# Search over biaxial strain in the (11-20) plane for a given mean nearest-neighbour distance of MoN (P6_3/mmc)

Aim: find the biaxial strain in the (11-20) plane at which the mean nearest-neighbour distance of MoN (P6_3/mmc) reaches 2.1376 Å, within 0.0010 Å. Calculations with PBEsol in the unnamed code answer this. The choice of setting is limited to -1.5, -1, -0.5 and 0 %.

The first run, at 0 %, gives 2.1461 Å.

Result so far: too high. From physics, stretching a crystal usually moves its atoms apart. The search therefore continues with −0.5 %, which gives 2.1376 Å. This is close enough. The search stops.